This memo describes a search for the strain along [001] under uniaxial stress at which AlAs (zinc blende) has a band gap of 1.338 eV, with a tolerance of 0.008 eV. The calculations use PBEsol in FLEUR. The calculations were performed on structures that had been relaxed beforehand with PBE. Calculations are available only at the following settings: 0, +1.5, +3 and +4.5 %.

The starting point is 0 %. The result there is 1.393 eV. The first run used the setting at one end of the available range, and its result was too high. Only settings on one side therefore remain, and the next run uses +1.5 %. It gives 1.340 eV. This meets the tolerance, and the search is complete after two runs.